Tuning the density of LaLuO3 (Pnma) by strain along [001] under uniaxial stress

The aim is to find the strain along [001] under uniaxial stress at which LaLuO3 (Pnma) has a density of 8.270 g/cm³, within 0.005 g/cm³. Method: PBEsol in CP2K. The search is limited to 0, +1, +2 and +3 %, as runs at other settings are not possible.

At 0 % the result is 8.306 g/cm³.

So far the result is too high. Because stretching a crystal usually lowers its density, the search moves to +2 %, which gives 8.243 g/cm³.

A linear estimate from the last two runs puts the target near +1.1 %. The closest setting, +1 %, gives 8.272 g/cm³.

This is within the tolerance of the target, so the search ends.